# Searching among crystals of three elements for a crystal with a target volume per atom

The task is to find, among 10 crystals of three elements, one with a volume per atom of 11.65 Å³ ± 0.60 Å³. Candidates are calculated one after another with PET-OMat-S in UPET.

The table gives the known mean atomic mass of all candidates.

| candidate | mean atomic mass (u) |
|---|---|
| Y2Hf2O7 (Fd-3m) | 58.8 |
| AlC2N (Pmm2) | 16.3 |
| Al4InN5 (R-3m) | 29.3 |
| V3CN2 (Immm) | 32.1 |
| SiGe5C4 (Cm) | 43.9 |
| Pb2TeSe (P4/mmm) | 155.2 |
| Ba2EuSi6 (P-3m1) | 66.1 |
| HfNbO4 (P2_1) | 55.9 |
| Mn2Fe3Ni7 (Fmmm) | 57.4 |
| In2NiAg3 (Pm) | 102.0 |

In earlier results for crystals of three elements, those with a higher mean atomic mass mostly also had a larger volume per atom. This trend is used to decide which candidate to try next. The first candidate is AlC2N, with a volume per atom of 8.35 Å³. Because the last result falls short of the target, V3CN2 is taken next for its higher mean atomic mass of 32.1 u. Its result is 8.88 Å³. Joining the last two results by a straight line gives a mean atomic mass of roughly 114.7 u for the target. The nearest candidate left is In2NiAg3 (102.0 u), and it gives 18.02 Å³. Assuming a linear relation through the last two results, the target corresponds to a mean atomic mass of about 53.3 u. The remaining candidate closest to this is HfNbO4, with a mean atomic mass of 55.9 u, and it yields 11.52 Å³. This value satisfies the tolerance, and the search among the crystals stops with this one.